At which share of N replaced by C does the shear modulus of HfN (rock salt) reach 147.2 GPa, within 2.0 GPa? Calculations with SevenNet-0 in SevenNet 0.13.0 can answer this. Runs were possible at a fixed set of settings only. These were 0, 25, 50, 75 and 100 %.

The search begins at 100 %, with a result of 151.9 GPa. The search began at an extreme setting. The result came out too high. Only settings on one side can bring it down, so 50 % is next. The new value is 129.8 GPa. The target lies between the results at 50 % and 100 %. So we try 75 %, which lies in between. It gives 143.6 GPa. Between 75 % and 100 % there are no other settings to try. Their results fall on either side of 147.2 GPa, but neither is close enough. The nearer one is 75 %, which gives 143.6 GPa. A straight line between the two results crosses the target at about 86 %.